Among 9 crystals of space group R-3m, the one with a volume per atom of 27.6 Å³, within 0.6 Å³, was sought. The volume per atom was calculated for one candidate at a time with PBE in the unnamed plane-wave code.

The candidates are listed below together with their known mean atomic mass.

| candidate | mean atomic mass (u) |
|---|---|
| Al3H2 | 16.6 |
| Mg3Cd2Se5 | 69.3 |
| TaW4 | 183.3 |
| GaBi2Sb3S | 126.4 |
| Mo2As | 88.9 |
| Nb2H3 | 37.8 |
| YB | 49.9 |
| BiTe3 | 147.9 |
| PtRh2 | 133.6 |

Earlier results for crystals of space group R-3m show that those with a higher mean atomic mass mostly have a larger volume per atom. This relation was used to guide the choice of candidates.

First, Mg3Cd2Se5 was calculated, yielding a volume per atom of 22.0 Å³. This result is too low, so a candidate with a higher mean atomic mass was taken next: GaBi2Sb3S, with a mean atomic mass of 126.4 u. It gave 27.6 Å³. At 27.6 Å³, the result for GaBi2Sb3S meets the target, and the search was concluded after two runs.